## Matching a set minimum optical phonon frequency within crystals of four elements

Among 16 crystals of four elements, the search looks for a minimum optical phonon frequency of 129 cm⁻¹, within 4 cm⁻¹. Each candidate receives its own calculation with PBEsol in the unnamed code.

Each candidate already has a calculated bulk modulus from earlier work, listed here:

| candidate | structure | bulk modulus (GPa) |
|---|---|---|
| NbVBC | R3m | 278.3 |
| ZrHfTi2Si4 | Pm | 155.4 |
| TiTaAlW | P4mm | 176.4 |
| Sr2LaRuO6 | R-3 | 126.7 |
| Ga2Ag2TeSe3 | Fmm2 | 55.9 |
| SrZnCdAs2 | P3m1 | 56.5 |
| TiAlNiCu | F-43m | 165.4 |
| PdPtSiGe | Pmn2_1 | 166.3 |
| Mg2ZnCdTe4 | P3m1 | 39.8 |
| Zr2V2ReW | C2/m | 203.3 |
| K2BiSbTe4 | C2/m | 28.1 |
| GaCdSbSe | R3m | 51.3 |
| Y2ZnNiO6 | R-3 | 161.2 |
| Al3Ga5As4P4 | Cm | 77.8 |
| Al2Ga2InN5 | Imm2 | 180.9 |
| ZrHfTi2N4 | Pmmm | 280.2 |

The search relies on a trend from earlier results for crystals of four elements: where the bulk modulus is higher, the minimum optical phonon frequency is mostly higher as well.

Zr2V2ReW comes first and gives 145 cm⁻¹. That is too high, so the next candidate has a lower bulk modulus: TiTaAlW, with a bulk modulus of 176.4 GPa. It gives 131 cm⁻¹. The crystal therefore fits the target, which ends the search.